Goal: a density of 4.17 g/cm³ for AlGaIn2P4 (Cm), within 0.01 g/cm³, by tuning the biaxial strain in the (001) plane. Calculations: PBEsol in the unnamed plane-wave code. Runs are possible at -3, -2, -1 and 0 % and at no other setting.

At 0 % the result is 4.12 g/cm³. The current value is too low, and stretching a crystal usually lowers its density. That points me to −2 %, which came out at 4.22 g/cm³. Drawing a straight line through the last two points puts the target near −1.0 %. At −1 %, the nearest available, the result is 4.17 g/cm³. This is within tolerance, so the search ends after three runs.

I list every run so far below, in the order in which it was made.

```
strain (%)	density (g/cm³)
0	4.12
-2	4.22
-1	4.17
```